### Selecting by minimum direct gap among crystals of space group P6_3mc

Among 10 crystals of space group P6_3mc, I wanted to find one with a minimum direct gap of 0.856 eV, allowing 0.040 eV. Rather than calculating all of them, I computed the minimum direct gap with WC in GPAW 26.7.0 for one candidate after another.

For each candidate I already have the volume per atom from previous calculations, which the following table lists.

| candidate | volume per atom (Å³) |
|---|---|
| LiZnSb | 19.8 |
| KSnSb | 35.6 |
| SiC | 10.4 |
| HgPbTe2 | 39.7 |
| KSnAs | 30.9 |
| BeHgS2 | 19.3 |
| CdZnS2 | 21.8 |
| CdHgS2 | 25.2 |
| LiBeSb | 16.7 |
| SnC | 15.9 |

My choice is guided by earlier results for crystals of space group P6_3mc, in which those with a larger volume per atom mostly show a smaller minimum direct gap.

A first calculation, for BeHgS2, gives 0.751 eV. Too low. The next choice is therefore SnC, with a smaller volume per atom of 15.9 Å³. Its result is 0.853 eV. This crystal is the one sought, and two runs were enough to find it.